A search was made for the biaxial strain in the (100) plane at which the mean nearest-neighbour distance of HfTi5C3N3 (Cm) equals 2.1192 Å to within 0.0007 Å, using r2SCAN as implemented in VASP 6.6.1. Only the settings 0, +1.2, +2.4 and +3.6 % can be examined, as the runs are restricted to these values.

The search begins at 0 %, where the value is 2.1243 Å.

With the first run placed at one end of the range of settings and its result too high, the remaining candidates all lay on one side, and the following run, at +2.4 %, gave 2.1196 Å. This is close enough to the target of 2.1192 Å, and the search ended after two runs.